# Matching a target mean nearest-neighbour distance within crystals of space group R-3m

Which of 8 crystals of space group R-3m has a mean nearest-neighbour distance of 2.8785 Å, within 0.0200 Å? Runs with MACE-MPA-0 in MACE test one candidate at a time.

Each candidate's mean atomic mass is already available:

```
candidate,mean atomic mass (u)
SrCu4As2,70.24
GeBi2Te2S2,115.70
CsIrS2,97.31
InFe2Co4Sb,73.00
TiMoN2,42.96
Mg4CdTe4Se,79.90
CoNi,58.81
PbSnS2,97.51
```

The choice uses a trend seen before in crystals of space group R-3m. Crystals of this kind with a higher mean atomic mass mostly have a larger mean nearest-neighbour distance.

First candidate: CsIrS2. Its mean nearest-neighbour distance comes out at 2.6390 Å. The result is too low. Next is a crystal with a higher mean atomic mass: GeBi2Te2S2, with 115.70 u. It gives 2.8679 Å. GeBi2Te2S2 gives 2.8679 Å. This meets the target of 2.8785 Å, after two runs.